**Searching crystals that contain lanthanum for a wanted maximum zone-centre phonon frequency without LO shift**

I am looking for a crystal among 12 crystals that contain lanthanum whose maximum zone-centre phonon frequency without LO shift is 355.25 cm⁻¹, within 20.00 cm⁻¹. Each candidate is calculated in turn with PBEsol in VASP. For each candidate, the table below lists the bulk modulus from earlier calculations.

| candidate | bulk modulus (GPa) |
|---|---|
| NaLaTe2 (R-3m) | 29.01 |
| La2CdSnO6 (P2_1/c) | 140.50 |
| LaYSi (I4/mmm) | 59.40 |
| La2ZnO4 (I4/mmm) | 153.19 |
| LaMg2Al3 (P6/mmm) | 59.67 |
| La3MgO (Pm-3m) | 61.52 |
| LaScO3 (P2/m) | 125.46 |
| La2O3 (R-3) | 93.98 |
| LaPdSn (half-Heusler) | 79.17 |
| Ba2LaTaO6 (Fm-3m) | 136.36 |
| LaAlSe3 (cubic perovskite) | 74.24 |
| LaLuO3 (P-6m2) | 110.00 |

For crystals that contain lanthanum, earlier results suggest that a higher bulk modulus mostly goes with a higher maximum zone-centre phonon frequency without LO shift, and the choice of candidates follows this. LaLuO3 is calculated first and gives 624.88 cm⁻¹. Since the value is too high, a lower bulk modulus is needed. La3MgO has 61.52 GPa and gives 342.42 cm⁻¹. That matches the target of 355.25 cm⁻¹, and the search stops after two runs.